**Tuning the minimum direct gap of MgHf2O5 (Cmcm) by strain along [010] under uniaxial stress**

The minimum direct gap of MgHf2O5 (Cmcm) should come to 5.703 eV, within 0.010 eV. I search over the strain along [010] under uniaxial stress, with r2SCAN in VASP 6.6.1. I can only run the calculation at -2.4, -1.6, -0.8 and 0 %.

I start at 0 %. It gives 5.512 eV. Since the first run sat at an extreme setting and gave too low a value, only one direction is left to search. The next run used -1.6 %. It gave 5.646 eV. A straight line through the last two runs reaches the target at about -2.28 %. The nearest setting available is -2.4 %, which gives 5.706 eV. This result is within the tolerance, so no further runs are needed.